**The biaxial strain in the (10-10) plane that gives CoPd (R-3m) a chosen density**

At which biaxial strain in the (10-10) plane does the density of CoPd (R-3m) come to 10.292 g/cm³, within 0.020 g/cm³? Calculations with MACE-MPA-0 in MACE answer this. Only the settings -1.5, -0.75, 0, +0.75 and +1.5 % are available for this search.

A first run at -1.5 % returns 10.380 g/cm³. The current value is too high. It is known that stretching a crystal usually lowers its density. This points the search to 0 %, and the run there gives 10.202 g/cm³. A straight line through the last two runs reaches the target at about -0.76 %. The nearest available setting is -0.75 %, and it gives 10.292 g/cm³. The value falls within the tolerance of the target, which ends the search.